Maximum zone-centre phonon frequency without LO shift across crystals of four elements and choice of a crystal with the wanted value

Which of 13 crystals of four elements has a maximum zone-centre phonon frequency without LO shift of 406 cm⁻¹, within 20 cm⁻¹? To answer this, the maximum zone-centre phonon frequency without LO shift was calculated for one candidate at a time with PET-MAD-S 1.6 in UPET.

For reference, the table below lists the mean nearest-neighbour distance of all candidates, taken from earlier calculations.

| candidate | structure | mean nearest-neighbour distance (Å) |
|---|---|---|
| CaZnSeS | R3m | 2.461 |
| Mg2Zn3SeS4 | I-4m2 | 2.389 |
| TaNbSiGe | Pmmm | 2.608 |
| Zr6AlSiC4 | P-6m2 | 2.405 |
| AlIn2AsN2 | Imm2 | 2.080 |
| B4Sb2AsP | P-42m | 2.087 |
| In5SbAs3P | Cm | 2.628 |
| La2ScAlO6 | P4/mmm | 2.071 |
| TaSi4Ge4C | Cm | 2.209 |
| InAgAuSn | P3m1 | 2.814 |
| Hg4TeSe2S | P3m1 | 2.660 |
| LiAl2AgS4 | I-4 | 2.323 |
| Cd3HgTe3Se | R3m | 2.776 |

In earlier results for crystals of four elements, a larger mean nearest-neighbour distance usually came with a lower maximum zone-centre phonon frequency without LO shift. Candidates were selected with this in mind.

The first candidate is TaSi4Ge4C, with a calculated maximum zone-centre phonon frequency without LO shift of 706 cm⁻¹.

The value lies above the target. The search therefore moves to In5SbAs3P, whose mean nearest-neighbour distance of 2.628 Å is larger, and obtains 303 cm⁻¹.

Next, CaZnSeS is chosen, since its mean nearest-neighbour distance of 2.461 Å lies nearest to 2.521 Å, where a straight line through the last two results meets the target. It gives 301 cm⁻¹.

The result for CaZnSeS moved away from the target, contrary to the rule of thumb, so the mean nearest-neighbour distance is evidently not all that counts. Since the value falls short, a candidate with a smaller mean nearest-neighbour distance comes next. That is LiAl2AgS4 (2.323 Å), which gives 433 cm⁻¹.

From a straight line through the two most recent results, the target corresponds to a mean nearest-neighbour distance of roughly 2.351 Å. The nearest remaining candidate, Mg2Zn3SeS4 (2.389 Å), gives 396 cm⁻¹.

This crystal is therefore the one sought, and the search ends here.